Here we search for the biaxial strain in the (001) plane that brings the volume per atom of Si2GeO6 (C222) to 14.783 Å³ within 0.010 Å³, using PBE in CP2K 2026.2. Only -1, -0.5, 0, +0.5 and +1 % can be chosen as settings for a run.

The first run, at 0 %, gives 14.839 Å³. At this point the value is too high. Recall that stretching a crystal usually gives it more volume. Following this, we move to -1 %, which gives 14.717 Å³. Drawing a straight line through the last two points, we expect the target at about -0.46 %. At -0.5 %, the nearest setting we can use, the result is 14.779 Å³. This matches the target of 14.783 Å³ within the tolerance, so the search stops after three runs.